Here the question is at which pressure the lattice parameter c of Lu2Si2O7 (C2/m) comes to 4.6725 Å (within 0.0060 Å). Calculations with r2SCAN+rVV10 in the unnamed code provide the answer. Runs are available at 0, 4, 8, 12 and 16 GPa and at no other settings.

Our first calculation was done at 0 GPa. It yields 4.7137 Å. The value so far is too high. Since pressure usually shortens the lattice parameters, the next run moved to 4 GPa, which gave 4.6745 Å. This meets the target of 4.6725 Å within the tolerance, which concludes the search.